### Locating the share of Bi replaced by As that yields a desired mean nearest-neighbour distance for AlInBi2 (P-4m2)

At which share of Bi replaced by As does the mean nearest-neighbour distance of AlInBi2 (P-4m2) reach 2.76 Å, within 0.01 Å? We answer this with PBE calculations in VASP. No setting other than 0, 12.5, 62.5, 87.5 and 100 % can be sampled.

The search begins at 100 %, with a result of 2.54 Å. The first run used a setting at one end of the available range and gave a value below the target, so only settings on one side remain. The next run, at 62.5 %, gives 2.61 Å.

The result moved toward the target without reaching it. A run further on, at 0 %, returns 2.84 Å. A straight line through the last two runs reaches the target at about 22 %. The nearest available setting, 12.5 %, gives 2.76 Å. The result is close enough to the target of 2.76 Å, so no further runs are needed.